The task is to find a pressure for YCl3 (P6_3/m). At that pressure, the minimum direct gap should be 4.632 eV, within 0.009 eV. Calculations with r2SCAN in GPAW 26.7.0 answer this. The settings at which a calculation may be performed are restricted to 0, 1, 2 and 3 GPa.

A first calculation at 0 GPa gives 4.477 eV. The first run used a setting at one end of the range. Its result was too low. Only settings on one side remain. The next run uses 2 GPa. It gives 4.630 eV. The value is close enough to the target. No further runs are needed.